We want the band gap of Al4Ga4AsP7 (P3m1) at 1.03 eV, within 0.01 eV, and need the strain along [0001] under uniaxial stress that gets us there. Method: PBEsol, program: VASP. The available settings are limited to -1, -0.5, 0, +0.5 and +1 %, and the answer must be sought among these.

At 0 % the first run comes out at 1.06 eV.

Above target. A second run at +0.5 % should show the direction. It gives 1.03 eV. Close enough to 1.03 eV, so we're done.